## Cr2HF (P-4m2): adjusting pressure to obtain a required Fermi velocity

This brief records a search for the pressure that brings the Fermi velocity of Cr2HF (P-4m2) to 1.50 ×10⁵ m/s, to within 0.02 ×10⁵ m/s, using PBEsol as implemented in Quantum ESPRESSO 7.5. Prior to these calculations, all structures were relaxed using PBE. Only the settings 0, 1.5, 3 and 6 GPa are accessible to the calculations.

At 0 GPa, the initial calculation yields 1.44 ×10⁵ m/s. An extreme setting was used for the first run, and the resulting value fell short of the target. The remaining settings all lie on one side of it. Of these, 3 GPa came next and gave 1.71 ×10⁵ m/s. The results at 0 GPa and 3 GPa enclose the target. The next run, at 1.5 GPa, gives 1.49 ×10⁵ m/s. With this result inside the tolerance, the search stops. By interpolation, a value of precisely 1.50 ×10⁵ m/s corresponds to roughly 1.57 GPa.

The table below lists all runs described above, in the order in which they were carried out.

```
pressure (GPa),mean Fermi velocity (×10⁵ m/s)
0,1.44
3,1.71
1.5,1.49
```